The question addressed here is which biaxial strain in its plane yields a minimum optical phonon frequency of 101 cm⁻¹ for WMoSe4 (single layer), within 1 cm⁻¹. It is answered by MACE-MPA-0 calculations in MACE. Runs are possible at 0, +1, +2 and +4 % only, and no other settings were considered.

At 0 %, a value of 104 cm⁻¹ is obtained. With the first run placed at the extreme setting and its value too high, all remaining candidates lay on one side. Of these, +2 % was calculated next and yielded 96 cm⁻¹. The last two runs define a straight line that meets the target near +0.8 %. The closest setting that can be used is +1 %, which gives 101 cm⁻¹. With 101 cm⁻¹ at +1 %, the target is met. In total, three runs were required.